# Finding a crystal with a chosen band gap among crystals that contain magnesium

We search 12 crystals that contain magnesium for one with a band gap of 2.983 eV, allowing 0.100 eV either way. Each candidate is calculated on its own, with LDA in VASP. Earlier calculations give us the volume per atom of every candidate, listed here:

```
candidate            volume per atom (Å³)
MgZn3Sn2Se6 (P31m)                   26.0
Mg3Cd4HgS8 (Pm)                      23.3
MgZnAl4O8 (F-43m)                     9.3
MgGe2SnO7 (C2)                       12.1
Mg4Si3GeN8 (P1)                      10.7
Mg2ZnCd3O6 (Cm)                      13.5
MgTiBi2O6 (R3)                       12.0
MgZnSe2 (P3m1)                       23.5
MgScGaO4 (R3m)                       10.9
MgSc2ZnAl2O8 (Imm2)                  10.4
MgPbSe2 (P3m1)                       30.6
MgZnO2 (Fd-3m)                        9.2
```

Earlier results for crystals that contain magnesium show that those with a larger volume per atom mostly have a smaller band gap. We use this to guide our choice.

The first candidate is Mg3Cd4HgS8, which gives 1.241 eV.

Since the result is too low, the next candidate should have a smaller volume per atom. We take Mg2ZnCd3O6 (13.5 Å³) and get 0.601 eV.

Here the rule of thumb fails, since Mg2ZnCd3O6 gives a value further from the target. The volume per atom is not all that matters, so we keep searching. Since the result is too low, the next candidate should have a smaller volume per atom. We take MgZnO2 (9.2 Å³) and get 2.946 eV.

This crystal matches the target of 2.983 eV, so we are done after three runs.